Which of 11 crystals that contain boron has a band gap of 7.78 eV, within 0.30 eV? The band gap is calculated for one candidate at a time with HSE06 in the unnamed code. The geometries were not optimised in these runs but taken from relaxations performed with PBE.

The mean atomic mass of each candidate is already known and is listed below.

```
candidate  structure  mean atomic mass (u)
LuB3O6            C2                 30.34
VMnB2Se6         R-3                 60.13
Sc2Al3BN6       P3m1                 22.14
Al3Ga2BN6       P3m1                 26.27
B2AsN           P3m1                 27.64
GaInB2N4        P3m1                 32.77
Mn6Zn2BN      P4/mmm                 48.52
AlBO3           R-3c                 17.16
Zn2Co6BN      P4/mmm                 50.92
Mg6Zn2BN      P4/mmm                 30.14
VMnB2S6          R-3                 31.99
```

Among crystals that contain boron, a higher mean atomic mass has in earlier results mostly gone together with a smaller band gap. The search makes use of this tendency. LuB3O6 is calculated first. Its band gap is 6.69 eV. The result is too low, so a crystal with a lower mean atomic mass is taken next: B2AsN, with a mean atomic mass of 27.64 u. It gives 0.27 eV. The value for B2AsN runs counter to the rule of thumb, moving away from the target. Mean atomic mass is therefore not the sole guide, and further candidates are considered. Being too low, the last result points to a lower mean atomic mass. AlBO3, with 17.16 u, is calculated next and gives 7.83 eV. This candidate satisfies the target within the tolerance, which completes the search after three runs.